## Matching a target band gap in CuBSe2 (I-42d) by varying the biaxial strain in the (001) plane

We want to find the biaxial strain in the (001) plane at which CuBSe2 (I-42d) has a band gap of 1.701 eV, allowing a tolerance of 0.008 eV. The calculations use r2SCAN in the unnamed code. The calculations are restricted to the following settings: 0, +0.5, +1 and +1.5 %.

The initial setting is +0.5 %, and it gives 1.677 eV. That result is too low. To see which direction raises it, a second run is made at +1 %, giving 1.641 eV.

From a straight line through the latest two values, the target falls at roughly +0.17 %. Running the nearest setting, 0 %, gives 1.715 eV. Since the settings 0 % and +0.5 % are neighbours and their results bracket the target of 1.701 eV without either falling within the tolerance, no available setting satisfies the requirement. The closest is 0 %, which gives 1.715 eV. A straight-line estimate puts the target at about +0.18 %.